**Screening crystals of space group I-42m that contain oxygen for lattice parameter a**

The task is to find a crystal with a lattice parameter a of 4.50 Å, within 0.03 Å, among 11 crystals of space group I-42m that contain oxygen. The lattice parameter a of each candidate is computed separately with HSE06 in VASP. For all candidates, the mean atomic mass is available beforehand:

| candidate | mean atomic mass (u) |
|---|---|
| Li3VO4 | 16.97 |
| Hf3SnO8 | 65.18 |
| SrCaTi2O6 | 31.94 |
| Li3BiO4 | 36.72 |
| HfSn3O8 | 55.22 |
| Zr3TiO8 | 37.46 |
| Zr3HfO8 | 48.35 |
| Li3PO4 | 14.47 |
| Al4CN2O | 20.49 |
| ZrHf3O8 | 62.89 |
| Li3NbO4 | 22.22 |

Earlier results for crystals of space group I-42m that contain oxygen show that those with a higher mean atomic mass mostly have a larger lattice parameter a. This guides the choice of the next candidate.

Start with Zr3TiO8. The result is 5.03 Å.

The value exceeds the target, so the choice moves to a lower mean atomic mass. Li3VO4 (16.97 u) gives 4.42 Å.

From the last two results, a linear estimate gives a mean atomic mass of roughly 19.66 u. Among the candidates left, Al4CN2O is nearest with 20.49 u. The result is 4.38 Å.

The result for Al4CN2O moved away from the target, against the rule of thumb. The mean atomic mass is therefore not the only factor. The search continues. The next candidate is Li3NbO4, selected for its higher mean atomic mass of 22.22 u, since the previous value was too low. Its result is 4.52 Å.

This crystal is the one sought, and the search ends.